## Lattice parameter a of Ge3Sn4 (C2/m) as a function of pressure

The question considered here is at which pressure the lattice parameter a of Ge3Sn4 (C2/m) reaches 12.906 Å, to within 0.030 Å. It is answered by calculations with PBE in VASP. The available settings are restricted to 0, 4, 6 and 8 GPa, and no intermediate values can be computed.

The first run, at 4 GPa, gives 13.156 Å.

The next run uses 8 GPa and gives 12.851 Å. This setting was chosen because the value so far was too high, and pressure usually shortens the lattice parameters.

Since the results at 4 GPa and 8 GPa lie on either side of the target, a setting between them, 6 GPa, is chosen next. The value obtained is 12.998 Å.

The target of 12.906 Å lies between the results for the neighbouring settings 6 GPa and 8 GPa, but neither result is within the tolerance. The closer of the two is 8 GPa, with 12.851 Å. A straight line between the two results reaches the target at about 7.3 GPa.